LaLuSO2 (P3m1): setting the volume per atom by biaxial strain in the (0001) plane

Search log for LaLuSO2 (P3m1): which biaxial strain in the (0001) plane gives a volume per atom of 21.64 Å³, with a tolerance of 0.02 Å³? Each point is a PBE calculation in Quantum ESPRESSO. Of all possible settings, only -1.5, -0.75, 0, +0.75 and +1.5 % can be used in a run.

At 0 %, the first calculation returns 21.75 Å³.

Result too high at this point. It is known that stretching a crystal usually gives it more volume. Following that, −1.5 % was tried and gave 21.53 Å³.

From the last two runs, a linear estimate gives roughly −0.75 %. The closest setting that can be run is −0.75 %, and it yields 21.63 Å³.

Close enough to 21.64 Å³. Done after three runs.